Dependence of the strain normal to the plane of SrTiO3 (cubic perovskite) on biaxial strain in the (001) plane

Calculations with PET-OMAD-S in UPET are used to find the biaxial strain in the (001) plane at which SrTiO3 (cubic perovskite) has a strain normal to the plane of -1.05 %, within 0.10 %. Runs are possible only at the following settings: -2, -1, +1 and +2 %.

At +1 %, a value of -0.57 % is obtained in the first run. The value obtained so far is too high. Since a crystal that is stretched in a plane usually gets thinner across it, +2 % was run next, and -1.10 % was obtained.

This lies within the tolerance of the target, and the search is stopped here. Interpolation between the runs places exactly -1.05 % at about +1.91 %.